Ge4TeSe2S (Pm): dependence of the band gap on strain along [100] under uniaxial stress

Target: a band gap of 0.658 eV (tolerance 0.006 eV) for Ge4TeSe2S (Pm), adjusted through the strain along [100] under uniaxial stress. Method: LDA, GPAW with local orbitals. Atomic positions and cell parameters were taken from earlier relaxations with rev-vdW-DF2. Within this data set, the setting takes the values -2, -1, 0, +1 and +2 % only.

The initial calculation at −1 % yields 0.616 eV. The value is too low. To determine the direction of change, a second run at −2 % was made, which gives 0.580 eV. From a straight line through the previous two runs, the target is expected at about +0.2 %. The next run was therefore made at 0 % and gives 0.658 eV. This meets the target within the tolerance, so the search terminates.